# Adjusting the number of layers to obtain a given ionisation energy in MoS2 (P6_3/mmc)

To find the number of layers for which the ionisation energy of MoS2 (P6_3/mmc) is 5.38 eV (within 0.03 eV), I ran a series of r2SCAN calculations in VASP. The crystal structures had been relaxed with PBE+D3(BJ) before these calculations. Only 1, 2, 3 and 5 layers can be used as settings.

I started at 2 layers, which gives 5.60 eV. This is above the target, and a single run does not show which way to go, so I made a second run at 3 layers. It gives 5.47 eV. The last step went in the right direction but not far enough, so I continued to 5 layers. It gives 5.40 eV. This is within the tolerance of the target, so I stopped the search here.

All runs discussed above are listed in the table that follows, from first to last.

| layers | ionisation energy (eV) |
|---|---|
| 2 | 5.60 |
| 3 | 5.47 |
| 5 | 5.40 |